Finding the share of Se replaced by S at which Pb2TeSe (Pmmm) reaches the wanted lattice parameter a

Goal: the share of Se replaced by S at which the lattice parameter a of Pb2TeSe (Pmmm) reaches 4.419 Å, within 0.004 Å. Calculations with HSE06 in the unnamed plane-wave code answer this. The available settings are limited to 0, 33.3, 66.7 and 100 %.

The first result, at 33.3 %, is 4.440 Å.

Too high. One point gives no direction, so the second run is at 100 %, giving 4.385 Å.

The last two runs, joined by a straight line, point to about 59 %. The nearest setting available is 66.7 %, which gives 4.420 Å.

This is close enough to the target, and the search ends after three runs.